We sought, among 10 crystals of space group P3m1, a crystal with a mean nearest-neighbour distance of 2.40 Å, within 0.01 Å. The mean nearest-neighbour distance was calculated for one candidate at a time with PBE+D3(BJ) in VASP. Known values of mean atomic mass for the candidates are collected in the table below.

| candidate | mean atomic mass (u) |
|---|---|
| V2TeSe3 | 78 |
| Ti2VMoS8 | 42 |
| AgAuCl2 | 94 |
| VSn4SeS9 | 60 |
| TiMo3Te4Se4 | 97 |
| Ga4Te2SeS | 81 |
| AgHgIBr | 129 |
| GaCuSb2S5 | 60 |
| VW3Te2Se6 | 111 |
| Ga3B3SbN5 | 36 |

Earlier results for crystals of space group P3m1 show that those with a higher mean atomic mass mostly have a larger mean nearest-neighbour distance, and this trend was used to guide the choice of candidates. Starting with Ga3B3SbN5, the calculated mean nearest-neighbour distance is 1.77 Å. This is too low, so a crystal with a higher mean atomic mass was chosen next: TiMo3Te4Se4, with a mean atomic mass of 97 u. It gives 2.61 Å. From the last two results, a linear estimate gives a mean atomic mass of approximately 82 u. Among the candidates not yet calculated, Ga4Te2SeS (81 u) is nearest, and its value is 2.49 Å. This is too high, so a crystal with a lower mean atomic mass was chosen next: VSn4SeS9, with a mean atomic mass of 60 u. It gives 2.55 Å. For VSn4SeS9, the value departs from the target instead of approaching it. The mean atomic mass alone therefore does not account for the trend. As the result exceeds the target, we turned to Ti2VMoS8, whose mean atomic mass is lower (42 u). The calculated value is 2.40 Å. This crystal is therefore the one sought, and the search ends here.